This entry searches 10 crystals that contain chromium for a maximum zone-centre phonon frequency without LO shift of 957 cm⁻¹ within 20 cm⁻¹. Each candidate is calculated in turn with r2SCAN in the unnamed code. The table lists the mean nearest-neighbour distance of every candidate, taken from earlier calculations.

| candidate | structure | mean nearest-neighbour distance (Å) |
|---|---|---|
| K2CrO4 | Cmcm | 1.95 |
| CrB | Cmcm | 1.96 |
| TaCr2 | P6_3/mmc | 2.55 |
| Li2CrO4 | Cmcm | 1.74 |
| CrBiO3 | R3c | 2.05 |
| Na3CrCl6 | P-31c | 2.49 |
| Cr3Si | Pm-3n | 2.31 |
| Cr2CdS4 | spinel | 2.44 |
| Cr2S3 | R-3 | 2.39 |
| NbCrN | P4/nmm | 2.07 |

Among crystals that contain chromium, a larger mean nearest-neighbour distance has mostly gone with a lower maximum zone-centre phonon frequency without LO shift in earlier results. The choice of the next candidate relies on this, within crystals that contain chromium only.

1. A first calculation for Cr2CdS4 yields 387 cm⁻¹.
2. This is too low, so a crystal with a smaller mean nearest-neighbour distance is next: Li2CrO4, with 1.74 Å. It gives 971 cm⁻¹.

With this result the crystal meets the target of 957 cm⁻¹, after two runs in all.